This search finds the biaxial strain in the (111) plane that gives Ge (diamond) a density of 4.88 g/cm³, within 0.01 g/cm³. Each run is a GFN1-xTB calculation in tblite 0.8.0. Calculations are available only at -2, -1, 0, +1 and +2 %.

The search starts at 0 %, which gives 4.94 g/cm³.

The value so far is too high. Since stretching a crystal usually lowers its density, the next run uses +2 %, which gives 4.82 g/cm³.

The linear estimate from the last two runs is about +1.0 %. The closest setting available is +1 %, which gives 4.88 g/cm³.

The target is reached at +1 % with 4.88 g/cm³, after three runs in total.

The complete list of runs, in the sequence they were carried out, is given here.

| strain (%) | density (g/cm³) |
|---|---|
| 0 | 4.94 |
| 2 | 4.82 |
| 1 | 4.88 |